**Required share of Al replaced by B for a given entropy at 298 K of AlN (wurtzite)**

For AlN (wurtzite) I looked for the share of Al replaced by B that gives an entropy at 298 K of 6.2 J/(K·mol of atoms), accepting a deviation of up to 0.4 J/(K·mol of atoms). The calculations were done with PBEsol in VASP. I can run the calculation at 0, 16.7, 66.7, 83.3 and 100 % and at no other setting.

Starting point: 16.7 %, with a result of 9.5 J/(K·mol of atoms). Too high. A single run gives no direction, so I added a run at 66.7 % and got 6.2 J/(K·mol of atoms). The result is within tolerance of the target, so no further runs are needed. Total: two runs.